This brief seeks the pressure that brings the lattice parameter b of ZrTi2VSi4 (Pmmm) to 4.02 Å within 0.01 Å, using PET-OMAD-S in UPET 0.3.1. No settings other than 0, 3, 6 and 12 GPa are available for calculation.

The search starts at 3 GPa, which gives 4.20 Å. With the result too high and given that pressure usually shortens the lattice parameters, the search moves to 12 GPa: 4.02 Å. That meets the target of 4.02 Å within the tolerance, and the search stops after two runs.